## TaNbO4 (Cmmm): setting the mean nearest-neighbour distance by pressure

The question is which pressure brings the mean nearest-neighbour distance of TaNbO4 (Cmmm) to 1.990 Å, within 0.003 Å. Calculations with r2SCAN in VASP 6.6.1 answer it. The set of possible settings is limited to 0, 5, 10 and 20 GPa.

The first run, at 0 GPa, gives 2.012 Å. So far the result is too high. Since pressure usually brings the atoms closer together, the next setting is 5 GPa. It gave 1.997 Å.

Right direction, too small a step. The next setting is 10 GPa. It yields 1.984 Å. No setting meets the target. The neighbouring settings 5 GPa and 10 GPa bracket 1.990 Å. Neither result is within the tolerance. The closer one is 10 GPa, at 1.984 Å. A straight line between the two reaches 1.990 Å at about 7.7 GPa.